# Determination of the biaxial strain in the (100) plane at which SnO2 (rutile) attains a prescribed density

Calculations with MACE-MPA-0, performed with MACE, are used to establish at which biaxial strain in the (100) plane the density of SnO2 (rutile) comes to 6.828 g/cm³ within 0.020 g/cm³. The settings open to calculation are restricted to -3, -1.5, 0, +1.5 and +3 %.

The first run, at −1.5 %, gives 6.735 g/cm³.

Because the current result is too low and stretching a crystal usually lowers its density, the search proceeds to −3 %. The value found there is 6.822 g/cm³. With this result the target of 6.828 g/cm³ is reached within the tolerance, and the search is ended.